### A set density sought among crystals of space group P6/mmm

Task: find which of 15 crystals of space group P6/mmm had a density of 7.51 g/cm³, within 0.20 g/cm³. The density was calculated with PBE in VASP, one candidate at a time. The mean atomic mass of each candidate was already known:

| candidate | mean atomic mass (u) |
|---|---|
| Y4N3 | 57 |
| TiGe2As2 | 69 |
| RbLa2Cl2 | 87 |
| Dy3O2 | 104 |
| Hf4H3 | 102 |
| PdGe2 | 84 |
| WSi4B | 51 |
| Zr2BN3 | 39 |
| Cd2Se3 | 92 |
| BSb2As3 | 80 |
| Ca2Be | 30 |
| ZrGa2S2 | 59 |
| Sn2TeO | 95 |
| Cu3Sb2 | 87 |
| VSi2 | 36 |

For crystals of space group P6/mmm, earlier results showed mean atomic mass and density rising together: where the mean atomic mass was higher, the density was mostly higher as well. The candidates were chosen accordingly.

A first calculation on BSb2As3 gave a density of 3.68 g/cm³.

The last result was below the target. Next was Dy3O2, chosen for its higher mean atomic mass of 104 u, and it gave 7.71 g/cm³.

The value fell within the tolerance, so the search ended with this crystal.